Among 11 crystals of two elements, I looked for one with a Fermi velocity of 3.75 ×10⁵ m/s, give or take 0.40 ×10⁵ m/s. Each candidate was calculated separately with PBEsol in GPAW. These are the mean nearest-neighbour distance values from earlier calculations, one per candidate:

\begin{tabular}{lr}
\hline
candidate & mean nearest-neighbour distance (Å) \\
\hline
MnAl (CsCl type) & 2.53 \\
VRh3 (Cu3Au type) & 2.66 \\
CoGe (R-3m) & 2.44 \\
CoW (Pmma) & 2.57 \\
Zn3Sb (Cu3Au type) & 2.93 \\
VSe (wurtzite) & 2.46 \\
InGe (zinc blende) & 2.64 \\
Cr3Ge (Cu3Au type) & 2.56 \\
CuO (zinc blende) & 1.94 \\
InCd3 (Cu3Au type) & 3.13 \\
InCd3 (Immm) & 2.91 \\
\hline
\end{tabular}

Earlier results for crystals of two elements show that a larger mean nearest-neighbour distance mostly goes with a higher Fermi velocity, so that's a useful guide for picking the next candidate. The first calculation is for CuO. It gives 2.81 ×10⁵ m/s. That's too low, so next is a crystal with a larger mean nearest-neighbour distance: CoGe, at 2.44 Å. It gives 3.48 ×10⁵ m/s. This crystal fits 3.75 ×10⁵ m/s, which means the search is over after two runs.